Screening crystals of space group P4/nmm for a target maximum zone-centre phonon frequency without LO shift

Problem: which of 14 crystals of space group P4/nmm has a maximum zone-centre phonon frequency without LO shift of 394.0 cm⁻¹, to within 10.0 cm⁻¹? We calculate the maximum zone-centre phonon frequency without LO shift with MACE-MPA-0 in MACE 0.3.16, one candidate at a time.

Previous calculations have already given the volume per atom of all candidates, summarised below.

\begin{tabular}{lr}
\hline
candidate & volume per atom (Å³) \\
\hline
LaAgBiSb & 27.916 \\
TiWSi4 & 13.632 \\
PdRuGe & 15.359 \\
CeAsP & 21.542 \\
LaPdBiSb & 27.031 \\
Zn3SiO5 & 11.010 \\
NiWGe & 13.390 \\
CaZr2Pb2 & 28.762 \\
TaMoN & 12.249 \\
TaSiP & 14.917 \\
MnCdBi2 & 25.077 \\
AlAuTeSe & 23.661 \\
BaMgAsCl & 28.892 \\
BaMgBiCl & 37.077 \\
\hline
\end{tabular}

Previous results for crystals of space group P4/nmm indicate that the maximum zone-centre phonon frequency without LO shift is mostly lower when the volume per atom is larger. That helps us choose among the candidates.

The first candidate is TaSiP, and its maximum zone-centre phonon frequency without LO shift comes out as 308.2 cm⁻¹.

With the value too low, the next choice is Zn3SiO5, which has a smaller volume per atom of 11.010 Å³ and gives 945.5 cm⁻¹.

A linear estimate from the last two points suggests a volume per atom near 14.391 Å³. The closest remaining candidate is TiWSi4, at 13.632 Å³, which gives 400.7 cm⁻¹.

So this is the crystal we were looking for.